This section determines the share of As replaced by P at which K5AuAs2 (P6_3/mmc) has a band gap of 1.16 eV, to within 0.01 eV, using HSE06+D3(BJ) calculations in VASP. All structures had first been relaxed using PBEsol. Only a fixed set of settings could be run, namely 0, 25, 50, 75 and 100 %.

My first calculation was made at 100 % and gave 1.24 eV.

At the extreme setting used first, the result came out too high. This left settings on one side only, and the following run, at 50 %, gave 1.16 eV. With this value inside the tolerance, I ended the search, having made two runs.